Target: a volume per atom of 16.1 Å³ ± 0.1 Å³ for TaNbAsP (Imm2). Runs with PBE in CP2K 2026.2 vary the biaxial strain in the (010) plane until the target is met. Runs are possible only at -3.6, -2.4, -1.2 and 0 %.

The first run, at 0 %, gives 16.8 Å³. The current result is too high. It is known that stretching a crystal usually gives it more volume. This points to −2.4 %, which gives 16.4 Å³.

By a straight line through the two latest runs, the target falls at about −4.2 %. The closest setting, −3.6 %, yields 16.1 Å³. This lies within the tolerance, so the search ends after three runs.